This record follows a search through 13 films with (010) faces for a density of states near the Fermi level of 1.14 states/eV per atom, within 0.03 states/eV per atom. Each candidate is calculated in turn with PBE, using VASP 6.6.1.

The mean nearest-neighbour distance of each candidate is known from earlier calculations and is listed below.

```
candidate       crystal structure                     film  mean nearest-neighbour distance (Å)
TiNb2Mo(010)                    –   9 Å, Ti at the surface                                2.758
Ti3Ta2Mo5(010)                  –  12 Å, Ta at the surface                                2.680
CrSb2(010)                   Pnnm                    6.9 Å                                2.761
TaNbAsP(010)                 Imm2                   10.3 Å                                2.534
NiPtSn2(010)                 Pnnm                    7.1 Å                                2.615
NiPdTe4(010)                 C2/m                    8.0 Å                                2.571
ZrTi2N3(010)                 Immm                    6.6 Å                                2.108
NiPdSi2(010)               Pmc2_1                    5.9 Å                                2.354
TaW(010)                     Imma                    4.6 Å                                2.650
TaW2Mo2(010)                 Fmm2                    6.8 Å                                2.713
TiSi(010)                       –   8 Å, Ti at the surface                                2.633
CoNiSiGe(010)              P2_1/m                    4.9 Å                                2.256
BeAlNi3Si(010)                  –  12 Å, Si at the surface                                2.335
```

For films with (010) faces, earlier results suggest that a larger mean nearest-neighbour distance usually comes with a higher density of states near the Fermi level, and the search follows this. Starting with TiNb2Mo(010), we obtain 1.43 states/eV per atom. The result lies above the target, so the search moves to a smaller mean nearest-neighbour distance. TaNbAsP(010), at 2.534 Å, gives 0.56 states/eV per atom. From a linear estimate based on the last two results, the target should lie at a mean nearest-neighbour distance of roughly 2.683 Å. We take Ti3Ta2Mo5(010), whose mean nearest-neighbour distance of 2.680 Å is nearest, and get 1.13 states/eV per atom. This is the crystal we were looking for, and the search ends here.